Tuning the density of HfB2 (P6/mmm) by strain along [0001] under uniaxial stress

The question addressed here is at which strain along [0001] under uniaxial stress the density of HfB2 (P6/mmm) comes to 11.44 g/cm³ within 0.02 g/cm³. Calculations with PBEsol in GPAW 26.7.0 provide the answer. Calculations are available only at the settings -3, -1.5, 0, +1.5 and +3 %.

Starting at 0 %, the calculation returns 11.33 g/cm³.
The value obtained so far is too low. Since stretching a crystal usually lowers its density, the next run uses -1.5 %, which gives 11.44 g/cm³.
The target of 11.44 g/cm³ is thereby met within the tolerance, and the search ends after two runs.